Adjusting biaxial strain in the (001) plane in TiO2 (I4_1/amd) until the minimum direct gap matches the target

Target for TiO2 (I4_1/amd): a minimum direct gap of 4.972 eV, within 0.010 eV. I change the biaxial strain in the (001) plane and calculate each setting with PBE0 in Quantum ESPRESSO. Geometries: relaxed earlier with PBEsol, then kept fixed for these calculations. My runs have to be done at one of -3, -2, -1 and 0 %.

First setting tried: 0 %. Result: 4.790 eV. My starting point was already at the end of the range, and the result there was too low. That leaves only one direction to go, so the next run was -1 %, which gave 4.870 eV. The last two runs, joined by a straight line, point to about -2.3 %. The closest I can take is -2 %, which gives 4.967 eV. That matches 4.972 eV within tolerance. Done.